### Which of the cadmium-doped crystals that contain oxygen has the wanted change in volume per atom: work so far

Which of the 11 cadmium-doped crystals that contain oxygen reaches a change in volume per atom of 2.859 %, within 0.200 %? We answer this by calculating candidates one at a time with MACE-MPA-0 in MACE.

Previous calculations supply the distance to the site's neighbours of each candidate. They are summarised in the following table.

```
candidate,crystal structure,defect,mean distance to neighbours (Å)
AlGaIn2O6,P-6m2,"Cd-doped, cell of 40 atoms",2.1836
NaLaO2,I4_1/amd,"Cd-doped, cell of 32 atoms",2.3702
Sc6In2O,Fm-3m,"Cd-doped, cell of 36 atoms",3.1854
BiVO4,I4_1/amd,"Cd-doped, cell of 36 atoms",2.4967
AlAgO2,P6_3/mmc,"Cd-doped, cell of 32 atoms",2.1762
BaLaGaO4,P2_12_12_1,"Cd-doped, cell of 28 atoms",2.2094
Li2TaNbO6,R3,"Cd-doped, cell of 40 atoms",2.3398
ScGaCu2O4,P-3m1,"Cd-doped, cell of 32 atoms",2.2912
AlIn3O6,R3,"Cd-doped, cell of 40 atoms",2.3488
La2O3,P-3m1,"Cd-doped, cell of 45 atoms",2.7037
AlFeBi2O6,R3,"Cd-doped, cell of 40 atoms",2.2767
```

We let earlier results guide the search. For cadmium-doped crystals that contain oxygen, those with a larger distance to the site's neighbours have mostly shown a smaller change in volume per atom. The search begins with Cd-doped ScGaCu2O4, with a change in volume per atom of 3.482 %. Since the value is too high, we picked Cd-doped NaLaO2, which has a larger distance to the site's neighbours of 2.3702 Å. The result is −0.044 %. This falls short of the target. A candidate with a smaller distance to the site's neighbours is needed, and Cd-doped Li2TaNbO6, with a distance to the site's neighbours of 2.3398 Å, gives 2.943 %. With this value inside the tolerance, the search is complete and this crystal is the answer.